We want the biaxial strain in the (11-20) plane at which LaCrGe3 (P6_3/mmc) has a volume per atom of 20.14 Å³. A deviation of up to 0.06 Å³ is acceptable. The calculations use PET-OMat-S in UPET 0.3.1. The allowed settings are -1.5, 0, +1.5 and +3 %, and no others.

A first calculation at 0 % yields 19.27 Å³. We have a value that is too low. It is known that stretching a crystal usually gives it more volume. That points the search toward +3 %. With +3 % we obtain 20.15 Å³. The result agrees with the target 20.14 Å³ within the tolerance. We stop after two runs.